At which strain along [1-100] under uniaxial stress does the volume per atom of Al2Cu (CdI2 type) reach 14.995 Å³, within 0.006 Å³? We answer this with revPBE calculations in SIESTA. We can run the calculation at 0, +0.5, +1 and +1.5 %, but not at any other setting.

The first run, at 0 %, gives 14.916 Å³. The current result is too low, and stretching a crystal usually gives it more volume. The search accordingly continues with +1 % and obtains 14.995 Å³. The result is close enough to 14.995 Å³, and no further runs are needed.